Setting the biaxial strain in the (11-20) plane to reach a wanted mean nearest-neighbour distance for YSc3O6 (R3)

In this exercise we ask at which biaxial strain in the (11-20) plane the mean nearest-neighbour distance of YSc3O6 (R3) reaches 2.1062 Å, within 0.0006 Å. We answer it with PET-OMat-S calculations in UPET 0.3.1. Keep in mind that results can be obtained for 0, +1.5, +3 and +4.5 % only, so those are the settings we can check.

Run one is at 0 % and yields 2.0937 Å. So far the result is too low. Here it helps that stretching a crystal usually moves its atoms apart. Following that, we move to +1.5 %, which gives 2.0984 Å. The last two runs define a straight line that meets the target at around +4.0 %. At +4.5 %, the closest setting, we get 2.1058 Å. We are within the tolerance now, and the search stops.